The maximum zone-centre phonon frequency without LO shift of SrGaGeH (P3m1) should come to 1107.74 cm⁻¹ (tolerance 3.00 cm⁻¹). The biaxial strain in the (10-10) plane is varied, and each setting is calculated with PBE in GPAW. We can set up runs at -2, -1, 0, +1 and +2 % and at no other setting.

Run 1, at 0 %, yields 1093.00 cm⁻¹. The value is below the target. To learn the direction, +2 % is tried next and gives 1063.78 cm⁻¹.

On a linear estimate the target lies at about −1.0 %. The closest setting that can be run is −1 %: 1107.91 cm⁻¹. Target reached, and the search ends after three runs.